Selecting from films that contain yttrium by density of states near the Fermi level

We have 9 films that contain yttrium and want one with a density of states near the Fermi level of 0.9 states/eV per atom, give or take 0.1 states/eV per atom. The density of states near the Fermi level is obtained from PBE calculations in GPAW, for one candidate after another. For reference, the table below lists the mean nearest-neighbour distance of every candidate, taken from earlier calculations.

| candidate | crystal structure | film | mean nearest-neighbour distance (Å) |
|---|---|---|---|
| YRuBi(110) | half-Heusler | 9.4 Å | 2.73 |
| YTe(11-20) | NiAs type | 8.5 Å | 3.02 |
| LiYGa4(11-20) | P-6m2 | 6.5 Å | 2.75 |
| YGa2Pt2(100) | I4/mmm | 8.3 Å | 2.59 |
| YMg(110) | CsCl type | 13.4 Å | 3.25 |
| YMnAs2(100) | P4/nmm | 5.8 Å | 2.62 |
| YAlGe(100) | Cmcm | 6.1 Å | 2.78 |
| YZr2Cu3(110) | – | 7 Å, Zr at the surface | 2.83 |
| YB4(100) | P4/mbm | 14.2 Å | 1.88 |

We choose with a rule drawn from earlier results for films that contain yttrium: a larger mean nearest-neighbour distance mostly means a higher density of states near the Fermi level. The first candidate is YGa2Pt2(100), with a density of states near the Fermi level of 0.5 states/eV per atom. To bring the value up, we pick YTe(11-20), whose mean nearest-neighbour distance of 3.02 Å is larger. This yields 0.7 states/eV per atom. Since this falls short, we choose a candidate with a larger mean nearest-neighbour distance, namely YMg(110) (3.25 Å). Its result is 1.3 states/eV per atom. The search ends without a match. On the results so far and the rule guiding the search, the crystal sought should have a mean nearest-neighbour distance between 3.02 Å and 3.25 Å, yet none of the untried candidates falls in that range. The closest result was that of YTe(11-20), at 0.7 states/eV per atom.